The minimum direct gap of Al2SbP (R3m) was to be brought to 0.479 eV, within 0.004 eV, by choosing the biaxial strain in the (0001) plane. Each run used LDA in CP2K. Runs were possible only at -1, -0.5, 0, +0.5 and +1 %.

A first calculation at +1 % returned 0.433 eV. The search opened at an extreme setting. The value there was under the target, so the next run moved inward to +0.5 %, which yielded 0.456 eV. A linear estimate from the last two runs put the target near 0.00 %. The run at 0 %, the closest setting available, gave 0.479 eV. That met the target of 0.479 eV within the tolerance, which closed the search.